Goal: among 8 zinc-doped crystals that contain tungsten, find one with a change in volume per atom of 1.05 % (tolerance 0.05 %). Each candidate is calculated separately in the unnamed plane-wave code at the PBEsol level. Listed here: distance to the site's neighbours for every candidate, taken from earlier calculations.

| candidate | crystal structure | defect | mean distance to neighbours (Å) |
|---|---|---|---|
| W | bcc | Zn-doped, cell of 32 atoms | 2.75 |
| WN | WC type | Zn-doped, cell of 36 atoms | 2.24 |
| W2MoSi4Ge2 | Cm | Zn-doped, cell of 27 atoms | 2.65 |
| Ti3WSi2Ge2 | Pm | Zn-doped, cell of 32 atoms | 2.75 |
| Ta2NbAl12W | Pmmm | Zn-doped, cell of 32 atoms | 2.79 |
| VAl2Fe4W | P4/mmm | Zn-doped, cell of 32 atoms | 2.53 |
| W5Si6Ge4 | Cm | Zn-doped, cell of 30 atoms | 2.65 |
| W4Si7Ge | Amm2 | Zn-doped, cell of 36 atoms | 2.64 |

Earlier results for zinc-doped crystals that contain tungsten show that those with a larger distance to the site's neighbours mostly have a smaller change in volume per atom. This guides the choice. Starting with Zn-doped Ti3WSi2Ge2, the change in volume per atom comes out at 0.11 %. The result lies below the target. The next candidate therefore has a smaller distance to the site's neighbours: Zn-doped VAl2Fe4W, at 2.53 Å, which gives 1.25 %. Since the value is too high, a crystal with a larger distance to the site's neighbours is chosen next. This is Zn-doped W4Si7Ge, with 2.64 Å, and it gives 0.33 %. Stopping here. Between 2.53 Å and 2.64 Å is where the distance to the site's neighbours of the wanted crystal should be, judging by the results and the search rule, yet every remaining candidate falls outside that range. Zn-doped VAl2Fe4W came closest, with 1.25 %. The target was 1.05 %.